Calculations with LAMMPS 22 Jul 2025, using rigid-ion Morse, are employed to determine the biaxial strain in the (0001) plane at which the density of MgSiO3 (R3c) equals 3.686 g/cm³ to within 0.010 g/cm³. Calculations are, however, available only at -2.4, -1.2, 0, +1.2 and +2.4 %, so the answer must be drawn from these settings alone.

The calculation at 0 % returns 3.748 g/cm³. Because stretching a crystal usually lowers its density, a value that is too high indicates which side of the range to explore. The next run, at +2.4 %, yields 3.619 g/cm³. Taking the last two results to lie on a straight line gives an estimate of about +1.2 %, and the run is made at the nearest available setting, +1.2 %. It gives 3.684 g/cm³. The target of 3.686 g/cm³ is thereby met to within the tolerance, and the search stops here.

For reference, every run is gathered in the following table, arranged in the order in which it was made.

| strain (%) | density (g/cm³) |
|---|---|
| 0 | 3.748 |
| 2.4 | 3.619 |
| 1.2 | 3.684 |